Which of 8 crystals of space group Cmcm has a net spin moment per atom of 0.5 μB, within 0.1 μB? Calculations in SIESTA with PBE answer this, one candidate after another.

For each candidate, earlier calculations provide the density of states near the Fermi level. The table collects these values.

| candidate | DOS within 0.2 eV of the Fermi level (states/eV per atom) |
|---|---|
| Fe2CoRh | 0.854 |
| LaMnSi2 | 0.389 |
| FeB | 0.709 |
| NaCrF3 | 0.530 |
| CaCoSO | 0.595 |
| MnNi2Ge2 | 0.426 |
| CaFeSO | 0.594 |
| ZrCoH3 | 0.394 |

Among crystals of space group Cmcm, a higher density of states near the Fermi level mostly goes with a larger net spin moment per atom. Earlier results show this. We use it to choose the next candidate.

The search begins with CaCoSO, which gives 0.7 μB. The result is too high. The search moves to a lower density of states near the Fermi level. The next candidate is CaFeSO, at 0.594 states/eV per atom. It yields 1.0 μB. Against the rule of thumb, CaFeSO moved the value away from the target. The density of states near the Fermi level is therefore not the only thing that matters. The search proceeds. Since the result is too high, the next candidate has a lower density of states near the Fermi level. It is MnNi2Ge2, whose density of states near the Fermi level is 0.426 states/eV per atom. The calculation gives 0.8 μB. This result is too high. A crystal with a lower density of states near the Fermi level is tried next. That is LaMnSi2, with a density of states near the Fermi level of 0.389 states/eV per atom. It gives 0.5 μB. This is within the tolerance of the target. This crystal is the one we were looking for.